This section looks for a Debye temperature of 332.0 K among 8 crystals of space group Pm, with a tolerance of 20.0 K. Calculations use PET-OMAD-S in UPET 0.3.1 and are done one by one. We already have the mean atomic mass for every candidate, as follows.

| candidate | mean atomic mass (u) |
|---|---|
| AlGaIn3Sb5 | 105.00 |
| Hf2GeN4 | 69.38 |
| ZrTiMo2Si8 | 46.31 |
| Ge6Te2Se3S | 80.00 |
| HfSi4GeN8 | 33.97 |
| Al3GaInB3N8 | 25.62 |
| Si3Ge2SnN8 | 32.88 |
| Ge5Pb3 | 123.09 |

Earlier data on crystals of space group Pm show a trend. A higher mean atomic mass mostly comes with a lower Debye temperature.

The first candidate is AlGaIn3Sb5. Its Debye temperature comes out at 215.0 K. Too low. Next is Ge6Te2Se3S, whose mean atomic mass is lower at 80.00 u. The result is 237.8 K. To bring the value up, a crystal with a lower mean atomic mass is chosen. This is Hf2GeN4 (69.38 u), which gives 264.7 K. A straight line through the last two results puts the target at a mean atomic mass of about 42.81 u. Of those left, ZrTiMo2Si8 is nearest, with 46.31 u. It gives 490.5 K. The search stopped after four runs. According to the results and the search rule, the wanted mean atomic mass lies between 46.31 u and 69.38 u. No untried candidate has a mean atomic mass in this range. The closest result was 264.7 K, for Hf2GeN4.